# Adjusting strain along [010] under uniaxial stress to reach a chosen volume per atom in HCl (Cmc2_1)

The question is at which strain along [010] under uniaxial stress the volume per atom of HCl (Cmc2_1) comes to 18.31 Å³, within 0.01 Å³. The runs use rev-vdW-DF2 in VASP. Calculations can be done at -2.4, -1.2, 0, +1.2 and +2.4 % and at no other setting.

First run at 0 %. Result: 18.35 Å³. The value is too high. We know that stretching a crystal usually gives it more volume. So we move to −1.2 %. The result is 18.29 Å³. The search ends without a match. The target 18.31 Å³ lies between the results for −1.2 % and 0 %. These are neighbouring settings. Both results miss the tolerance. Setting −1.2 % comes closest, at 18.29 Å³. Linear interpolation gives about −0.8 %.